The task was to find the biaxial strain in the (001) plane that brought the volume per atom of Ni3S4 (Fd-3m) to 14.906 Å³, within 0.010 Å³. Calculations were done with SevenNet-l3i5 in SevenNet. Runs were possible only at -2.4, -1.6, -0.8 and 0 %.

The search began at -1.6 %, with a result of 14.700 Å³. So far the value had been too low. As stretching a crystal usually gives it more volume, the search continued at -0.8 %, where the result was 14.801 Å³. A linear estimate from the last two runs put the target near +0.03 %, so we ran at 0 %, the closest setting available. It gave 14.901 Å³. That met the target. The final setting was 0 %, giving 14.901 Å³, after three runs.